We look for the pressure at which NiPtSiGe (Pm) has a mean nearest-neighbour distance of 2.3516 Å. A deviation of up to 0.0020 Å is accepted. The calculations use WC in SIESTA 5.4.2. We can run calculations at the following settings only: 0, 5, 10 and 15 GPa.

The first run is at 0 GPa. It gives 2.3705 Å.

At this point the value is too high. The relevant fact is that pressure usually brings the atoms closer together. This points to 5 GPa as the next setting. The run gives 2.3521 Å. This value is close enough to 2.3516 Å. The search ends after two runs.